Goal: a band gap of 0.34 eV for GeTe (R3m), within 0.02 eV, by choosing the pressure. Method: r2SCAN, run in GPAW. Runs are available only at 0, 1.5, 3 and 4.5 GPa.

The search starts at 0 GPa, which gives 0.58 eV.

The first run used an extreme setting. Its value is too high. Only settings on one side remain. The next run uses 3 GPa. It gives 0.35 eV.

This falls within the tolerance. No further runs are needed.